## Finding a crystal of a chosen c-axis thermal expansion coefficient at 300 K among crystals that contain nickel

Sought: which of 11 crystals that contain nickel has a c-axis thermal expansion coefficient at 300 K of 17.09 ×10⁻⁶/K, within 0.40 ×10⁻⁶/K. The c-axis thermal expansion coefficient at 300 K is calculated with PBEsol in VASP, one candidate at a time. The candidates and their Debye temperature, taken from earlier calculations:

```
candidate  structure  elastic Debye temperature (K)
NiCuSb2        P-3m1                          290.9
NiRh3          P-6m2                          425.1
AlNi         WC type                          524.7
NiRu2Mo        P-6m2                          461.1
NiSe       NiAs type                          274.5
Al3Ni2         P-3m1                          602.3
TiAlNiRu        P4mm                          508.9
K2NiCl4       P4/mmm                          211.9
NiCu3          P-6m2                          399.0
NiIr3          P-6m2                          368.1
AlNiCu          P3m1                          425.4
```

The choice was guided by earlier results for crystals that contain nickel: where the Debye temperature is higher, the c-axis thermal expansion coefficient at 300 K is mostly smaller.

First candidate: NiIr3. Result: 9.59 ×10⁻⁶/K. The result is too low, so a crystal with a lower Debye temperature is taken next: NiCuSb2, with 290.9 K. It gives 15.71 ×10⁻⁶/K. Linear estimate: a Debye temperature of about 273.5 K. Nearest remaining candidate: NiSe, at 274.5 K. Result: 16.84 ×10⁻⁶/K. The target of 17.09 ×10⁻⁶/K is met by this crystal. The search is complete after three runs.